**Finding a target minimum direct gap among crystals of three elements**

Among 9 crystals of three elements, we look for a minimum direct gap of 0.9 eV, within 0.1 eV. Calculations with r2SCAN in VASP 6.6.1 test the candidates one after another. Each candidate comes with a known mean atomic mass:

```
candidate,structure,mean atomic mass (u)
Cd2SO,P4/mmm,68
NaCu7O4,C2/m,44
LiBO2,P2_1/c,12
AlIn4Sb5,Cm,110
AlInO3,C2/m,38
Mg2ZnO3,P6_3mc,27
Na3AsS4,I-43m,34
Al2InSb3,I-4m2,89
Ti3Si5C8,P-4,24
```

A rule from earlier results applies to crystals of three elements. Those with a higher mean atomic mass mostly have a smaller minimum direct gap. So the mean atomic mass guides the choice.

First up: Cd2SO, with a minimum direct gap of 1.5 eV. Above target, so the search turns to a higher mean atomic mass. Al2InSb3 has 89 u and gives 1.2 eV. Draw a straight line through the last two results. It reaches the target near a mean atomic mass of 110 u. The closest remaining candidate is AlIn4Sb5 (110 u), which gives 0.4 eV. The search ends here without a match. From the results so far and the rule behind the search, the wanted crystal should have a mean atomic mass between 89 u and 110 u. None of the untried candidates falls in that range. The closest result came from Al2InSb3, at 1.2 eV.